This search determines the biaxial strain in the (11-20) plane that brings the volume per atom of S (P3_121) to 23.158 Å³ (tolerance 0.020 Å³). Each run is a PBE+D4 calculation in CP2K. Runs are available only at 0, +0.8, +1.6 and +2.4 %.

The first run, at 0 %, gives 22.874 Å³. Because stretching a crystal usually gives it more volume, a value that is too low calls for a move toward +0.8 %. That run gives 23.018 Å³. A linear estimate from the last two runs puts the target near +1.58 %. The closest setting available is +1.6 %, and it yields 23.159 Å³. The value falls inside the tolerance, and the search ends here.